**Screening crystals of space group Ima2 for a target band gap**

To find which of 10 crystals of space group Ima2 reaches a band gap of 0.710 eV, to within 0.060 eV, the candidates go through r2SCAN calculations in VASP 6.6.1 one at a time.

The following table lists the mean nearest-neighbour distance of the candidates, known from earlier calculations.

```
candidate	mean nearest-neighbour distance (Å)
Ba2In2O5	2.2179
PtSnSeS3	2.4470
In2AsP	2.5822
HfTaSi	2.6508
Tl2SeS	2.8195
ZrTaSi	2.6697
FeGePb	2.6996
HfSiO4	1.7153
TaReSi	2.5270
TaRuSi	2.5096
```

Among crystals of space group Ima2, a larger mean nearest-neighbour distance has mostly gone with a smaller band gap in earlier results, and the search uses this to pick candidates.

First up is Ba2In2O5, which gives 1.394 eV. The result is too high. Aiming lower, we pick a candidate with a larger mean nearest-neighbour distance, namely TaRuSi with 2.5096 Å, and obtain 0.000 eV. A straight line through the last two results puts the target at a mean nearest-neighbour distance of about 2.3610 Å. Of the crystals left, PtSnSeS3 comes nearest, at 2.4470 Å, and gives 0.682 eV. This is the crystal the search was looking for, found after three runs.